For FeCo (CsCl type), which strain along [001] under uniaxial stress gives a magnetocrystalline anisotropy per volume of -0.154 MJ/m³, within 0.020 MJ/m³? We answer this with calculations in the unnamed code, using r2SCAN. A run may be requested at -0.8, 0, +0.8 and +1.6 %, but not at any other setting.

A first calculation at 0 % yields 0.000 MJ/m³.

The result exceeds the target, but it does not tell us which way to go. A second run at -0.8 % gives -0.150 MJ/m³.

The result falls within the tolerance, so no further runs are needed. In all, two runs were made.